Setting the lattice parameter b of IrTe2 (C2/m) by varying the share of Te replaced by Se

The aim is a lattice parameter b of 4.064 Å for IrTe2 (C2/m), within 0.010 Å. The share of Te replaced by Se required is searched for with PBE in VASP. No settings other than 0, 16.7, 50, 83.3 and 100 % were considered in the runs.

A first run at 50 % gives 3.938 Å. With the value too low and only one run available, the direction is unknown. A second run is therefore made at 83.3 %, giving 3.843 Å.

The target is estimated at about 6 % by a straight line through the last two points. A run at 0 %, the nearest available setting, gives 4.063 Å. The target of 4.064 Å is met within the tolerance, and the search is stopped.